We have 10 crystals that contain copper. We want one with a maximum atomic spin moment of 1.48 μB, give or take 0.10 μB. Each candidate is calculated in turn with PBE in CP2K. Before these calculations, all structures had been relaxed with PBEsol. For each candidate, earlier calculations provide the density of states near the Fermi level. These values are collected below.

| candidate | DOS within 0.2 eV of the Fermi level (states/eV per atom) |
|---|---|
| CrInFeCu (P4mm) | 1.738 |
| FeCo2Cu (P4/mmm) | 0.675 |
| Ni2Cu (I4/mmm) | 1.341 |
| CoCu (R-3m) | 0.842 |
| FeCu2MoSb2 (P4mm) | 1.421 |
| NiCu (P4/mmm) | 0.892 |
| NiCuRh (P3m1) | 1.730 |
| KCrCuN2 (P-4m2) | 0.301 |
| CrFeCu2Sb2 (P4mm) | 0.805 |
| CuGeO3 (R-3) | 1.176 |

The trend holds within crystals that contain copper. Earlier results link a higher density of states near the Fermi level to a smaller maximum atomic spin moment in most cases. So the density of states near the Fermi level guides the choice.

First candidate: CuGeO3, with a maximum atomic spin moment of 0.00 μB. Too low. The next choice is CrFeCu2Sb2, whose density of states near the Fermi level is lower, at 0.805 states/eV per atom. Its result is 3.90 μB. Linear estimate from the last two results: density of states near the Fermi level about 1.035 states/eV per atom. Closest remaining candidate NiCu (0.892 states/eV per atom) gives 0.62 μB. Drawing a straight line through the last two results gives about 0.869 states/eV per atom for the density of states near the Fermi level. Of those left, CoCu (0.842 states/eV per atom) is nearest: 1.68 μB. The search ends here without a match. From the results so far and the rule that guided the search, the wanted crystal should have a density of states near the Fermi level between 0.842 states/eV per atom and 0.892 states/eV per atom. None of the untried candidates has a density of states near the Fermi level in that range. The closest result was that of CoCu, at 1.68 μB.